### MgSnAs2 (R3m): finding the right strain along [0001] under uniaxial stress for a target volume per atom

Looking for the strain along [0001] under uniaxial stress that puts the volume per atom of MgSnAs2 (R3m) at 28.45 Å³ to within 0.03 Å³, using MACE-MPA-0 calculations in MACE. The available settings are limited to -4.5, -3, -1.5 and 0 %, and the answer must be sought among these.

First run at 0 %: 28.69 Å³.

The value so far is too high. Since stretching a crystal usually gives it more volume, the next run uses -3 %, which gives 28.24 Å³.

Going by a linear estimate, about -1.6 %. The nearest setting is -1.5 %, giving 28.46 Å³.

Good enough. At -1.5 % the result is 28.46 Å³, so we stop here after three runs.